At which thickness of a hydrogen-capped film with (110) faces does the minimum direct gap of SiC (zinc blende) reach 3.14 eV, within 0.03 eV? We answer this with HSE06 calculations in VASP. The atomic positions and cell shapes were relaxed with PBEsol first. The available runs cover 6.2, 7.7, 9.2 and 10.8 Å, and no other settings.

Starting at 9.2 Å, we obtain 2.98 eV. The result is too low, but a single run cannot tell us which way to move. A second run at 10.8 Å gives 2.85 eV. The direction was wrong. A run on the other side, at 7.7 Å, gives 3.16 eV. The result is within the tolerance, and the search is finished after three runs.